For TaSn3Se8 (P2/m), we look for the biaxial strain in the (010) plane that gives an in-plane stress of 0.81 GPa within 0.08 GPa. Each run is a calculation with PBE+D3(BJ) in VASP 6.6.1. Calculations can be carried out only at the following settings: -1, -0.5, +0.5 and +1 %.

We begin at +0.5 % and obtain 0.41 GPa. The value obtained so far is too low. Since more stretching needs more tensile stress, the next run uses +1 %, which gives 0.79 GPa. This agrees with the target of 0.81 GPa within the tolerance, which concludes the search after two runs.